### Matching a wanted maximum zone-centre phonon frequency without LO shift within crystals of space group Imm2

This section describes a search over 10 crystals of space group Imm2. The target is a maximum zone-centre phonon frequency without LO shift of 278.45 cm⁻¹, with a tolerance of 10.00 cm⁻¹, and each maximum zone-centre phonon frequency without LO shift is computed with SevenNet-0 in SevenNet 0.13.0, one candidate at a time.

Below are the candidates together with their known mean atomic mass.

```
candidate    mean atomic mass (u)
SrRu2PbO6                      59
TaNb5N6                        61
Sc2GaIn2N5                     46
Co3Pd                          71
Si7C3                          23
ZrTiNbN3                       46
In3SbAsP                       95
Sc2Al2GaSb5                    82
SrHfTi2O6                      46
In5Sb2As3                     104
```

In crystals of space group Imm2, as earlier results show, the maximum zone-centre phonon frequency without LO shift mostly decreases as the mean atomic mass becomes higher. This served as our guide in the search.

The search begins with Si7C3. Its maximum zone-centre phonon frequency without LO shift is 661.61 cm⁻¹. The result is above the target. We therefore pick Sc2Al2GaSb5, whose mean atomic mass is higher at 82 u, and obtain 278.78 cm⁻¹. Since this crystal meets the target, we stop here.